# Biaxial strain in the (0001) plane and the mean nearest-neighbour distance of GeSnSeS3 (P3m1)

We look for the biaxial strain in the (0001) plane that brings the mean nearest-neighbour distance of GeSnSeS3 (P3m1) to 2.478 Å (tolerance 0.002 Å), calculating with PET-MAD-S 1.6+D3(BJ) in UPET 0.3.1. Only the settings -4.5, -3, -1.5 and 0 % are available for runs.

The search begins at 0 %, with a result of 2.522 Å. The value so far is too high. Since stretching a crystal usually moves its atoms apart, the next setting is -1.5 %, which gives 2.506 Å. From a linear estimate the target lies at about -4.1 %. Running at the nearest setting, -4.5 %, yields 2.477 Å. The result lies within the tolerance, and the search ends after three runs.